The task is to find, among 11 crystals of space group I-42m, one with a formation energy of −0.31 eV/atom, within 0.05 eV/atom. Candidates are calculated one by one with HSE06 in VASP.

The volume per atom of every candidate has been calculated before. These values appear in the table.

```
candidate	volume per atom (Å³)
Mg2GaAgS4	22.2
CdAg2SiTe4	31.6
AlCd2AgS4	23.4
AlCd2CuTe4	31.4
Cu2HgSiS4	19.5
Li2HgSiSe4	24.0
GaCd2AgS4	23.7
Mg2ScCuS4	22.0
In2CdSiAs4	26.1
AlGaAg2S4	21.5
Li3PO4	9.6
```

We rely on a trend seen in crystals of space group I-42m. There, the formation energy is mostly higher when the volume per atom is larger. The trend applies only to crystals of space group I-42m. For the first candidate, AlGaAg2S4, the formation energy is −0.73 eV/atom. The result is below the target, so we pick a crystal with a larger volume per atom. This is Li2HgSiSe4, with 24.0 Å³. It yields −0.84 eV/atom. Contrary to the rule of thumb, Li2HgSiSe4 moved the result away from the target. The volume per atom does not account for everything. More candidates follow. Since the result is too low, the next choice is AlCd2CuTe4, with a larger volume per atom of 31.4 Å³. The calculation gives −0.54 eV/atom. Below target. We move to a larger volume per atom and calculate CdAg2SiTe4, at 31.6 Å³. This gives −0.28 eV/atom. The result matches the target within the tolerance. The search ends with this crystal after four runs.